Search for the biaxial strain in the (010) plane that gives Na2H3CO4F (P2_1/m) a target density

The question is at which biaxial strain in the (010) plane the density of Na2H3CO4F (P2_1/m) reaches 2.325 g/cm³, within 0.007 g/cm³. Calculations with r2SCAN in VASP answer it. Runs are possible only at the following settings: -2, -1, 0, +1 and +2 %.

The first run is made at 0 %. It gives 2.264 g/cm³.

Status: the value is too low. Known relation: stretching a crystal usually lowers its density. Next setting: -2 %. Result: 2.329 g/cm³.

The target of 2.325 g/cm³ is met within the tolerance. The search stops here.

An exact 2.325 g/cm³ would follow at roughly -1.88 %, by interpolation between runs.